Search over pressure for a target lattice parameter a in LuAl2BiO6 (P4/mmm)

For LuAl2BiO6 (P4/mmm), the pressure was sought at which the lattice parameter a equalled 5.2075 Å to within 0.0040 Å. All runs used MACE-MPA-0+D3(BJ) in MACE. Runs were restricted to 0, 2.5, 5, 7.5 and 10 GPa.

The search started at 10 GPa, which gave 5.1799 Å. Because pressure usually shortens the lattice parameters, and because the value so far was too low, the search continued with 7.5 GPa. This run gave 5.1981 Å. The change was in the right direction but too small. A run further on, at 2.5 GPa, gave 5.2368 Å. A run at 5 GPa, between 2.5 GPa and 7.5 GPa, was made next because the target lay between their results. It gave 5.2170 Å. Between the neighbouring settings 5 GPa and 7.5 GPa the result crossed 5.2075 Å, but no available setting came within the tolerance. The best result was 5.1981 Å, from 7.5 GPa. A linear estimate placed the crossing near 6.3 GPa.

A complete log of the runs, in order of execution, follows.

| pressure (GPa) | a (Å) |
|---|---|
| 10 | 5.1799 |
| 7.5 | 5.1981 |
| 2.5 | 5.2368 |
| 5 | 5.2170 |